# Selecting from crystals that contain gallium by volume per atom

Which of 15 crystals that contain gallium has a volume per atom of 18.6 Å³, within 0.7 Å³? The volume per atom is calculated with PET-OMAD-S in UPET, one candidate at a time.

The mean atomic mass of each candidate is already known:

<table>
<tr><th>candidate</th><th>structure</th><th>mean atomic mass (u)</th></tr>
<tr><td>Ga3InSb3P</td><td>R3m</td><td>90.0</td></tr>
<tr><td>ScAl2Ga3N6</td><td>P-4m2</td><td>32.7</td></tr>
<tr><td>GaBN2</td><td>P3m1</td><td>27.1</td></tr>
<tr><td>Al2GaIn2As4P</td><td>Cm</td><td>68.4</td></tr>
<tr><td>Sc2Al2GaInN6</td><td>C2</td><td>34.4</td></tr>
<tr><td>GaBr3</td><td>R-3c</td><td>77.4</td></tr>
<tr><td>Al2GaAs2N</td><td>P3m1</td><td>47.9</td></tr>
<tr><td>VGaS4</td><td>Cmmm</td><td>41.5</td></tr>
<tr><td>AlGa2In2Sb5</td><td>I-4m2</td><td>100.5</td></tr>
<tr><td>ZrGaNi2</td><td>Heusler</td><td>69.6</td></tr>
<tr><td>NaGaO2</td><td>Pna2_1</td><td>31.2</td></tr>
<tr><td>Ga6AsPN4</td><td>P3m1</td><td>48.4</td></tr>
<tr><td>AlGa2In3As6</td><td>Cm</td><td>80.0</td></tr>
<tr><td>LiGaSnS4</td><td>I-4</td><td>46.2</td></tr>
<tr><td>SrGa2H2</td><td>P-3m1</td><td>45.8</td></tr>
</table>

Guide for crystals that contain gallium, from earlier results: a higher mean atomic mass mostly comes with a larger volume per atom.

First: AlGa2In3As6, with a volume per atom of 25.4 Å³. The result exceeds the target, so the search moves to a lower mean atomic mass: Al2GaAs2N (47.9 u) yields 18.2 Å³. This crystal is the one looked for, found after two runs.